At which strain along [100] under uniaxial stress does the volume per atom of Ge7Sn (Amm2) reach 24.37 Å³, within 0.02 Å³? This is answered here by calculations with PET-OMAD-S in UPET. For this question, results exist at -2, -1, 0, +1 and +2 % only.

A first calculation at 0 % yields 24.24 Å³. The value so far is too low. Since stretching a crystal usually gives it more volume, the next setting to try is +1 %, which gives 24.37 Å³. This meets the target within the tolerance, and the search stops after two runs.